Tuning the mean nearest-neighbour distance of BaPbF6 (R-3m) through the biaxial strain in the (0001) plane

Which biaxial strain in the (0001) plane brings the mean nearest-neighbour distance of BaPbF6 (R-3m) to 2.1956 Å, give or take 0.0010 Å? Runs with PBE in GPAW settle it. The available runs cover -0.8, 0, +0.8 and +1.6 % and nothing in between.

We start at 0 % and obtain 2.1873 Å. So far the result is too low, and stretching a crystal usually moves its atoms apart. That points the search toward +0.8 %, where the value becomes 2.1926 Å. The last two results, joined by a straight line, suggest about +1.25 %. At +1.6 %, the nearest setting on offer, the value is 2.1980 Å. Between +0.8 % and +1.6 %, neighbours among the available settings, the results bracket the target of 2.1956 Å without either landing inside the tolerance. +1.6 % comes closest, at 2.1980 Å. Linear interpolation places the target at about +1.24 %.

Listed below, in order of execution, are the runs that the text has just walked through.

| strain (%) | mean nearest-neighbour distance (Å) |
|---|---|
| 0 | 2.1873 |
| 0.8 | 2.1926 |
| 1.6 | 2.1980 |